### Tuning the band gap of Al2GaInN4 (I-42m) through the shear strain between [100] and [001]

To find the shear strain between [100] and [001] at which Al2GaInN4 (I-42m) attains a band gap of 1.628 eV, within 0.010 eV, we performed a series of PBEsol calculations with Quantum ESPRESSO. The geometries underlying these results were relaxed with PBE in a preceding step. Since runs are possible only at 0, +2.25, +4.5 and +6.75 %, the answer is restricted to these values.

Starting at 0 %, we obtain 1.709 eV.
With the first run at the edge of the range giving too high a value, the search could continue in one direction only, and the run at +4.5 % then gave 1.655 eV.
From a linear estimate through the previous two runs, the target should lie at about +6.8 %. The closest setting that can be used is +6.75 %, and it gives 1.590 eV.
Between the neighbouring settings +4.5 % and +6.75 % the result passes the target of 1.628 eV, yet neither setting gives a value within the tolerance, so the search concluded without a match. The nearer result belongs to +4.5 % (1.655 eV), and interpolating linearly suggests the target would be met at about +5.4 %.